There are 14 crystals of three elements to choose from. The target is a Debye temperature of 589.66 K, with a tolerance of 20.00 K. The candidates are calculated one after another with PET-OMat-S in UPET 0.3.1. The next table shows one value per candidate. It is the volume per atom, taken from earlier calculations.

| candidate | volume per atom (Å³) |
|---|---|
| Ag2Au2Pt (P2/m) | 17.20 |
| Ga3In4P7 (R3m) | 24.03 |
| MnWB2 (Amm2) | 9.52 |
| TiSnO4 (P-42_1m) | 11.67 |
| Si4Ge7Sn3 (R3m) | 25.22 |
| Sc5In2N7 (I-4m2) | 15.06 |
| Ti2AlAg (P4/mmm) | 16.64 |
| PdWS4 (Imma) | 20.43 |
| Fe2CoPb (F-43m) | 14.16 |
| Nb2Al3Ni (P6_3/mmc) | 15.01 |
| LaGa5Ir (P4/mmm) | 19.95 |
| Fe6RuGe (P4/mmm) | 12.02 |
| Al2RhRu (P4/mmm) | 13.49 |
| HfNiGe (P6_3mc) | 15.73 |

Among crystals of three elements, a larger volume per atom mostly goes with a lower Debye temperature. This is known from earlier results. It helps us choose the next candidate. For the first run, I chose Si4Ge7Sn3. Its calculated Debye temperature is 315.01 K. The result falls short of the target. The next crystal needs a smaller volume per atom. HfNiGe fits this with 15.73 Å³. Its result is 367.02 K. The last result is below the target. So I looked for a smaller volume per atom. MnWB2 has a volume per atom of 9.52 Å³ and gives 591.41 K. The result lies within the tolerance. This crystal is the answer, found after three runs.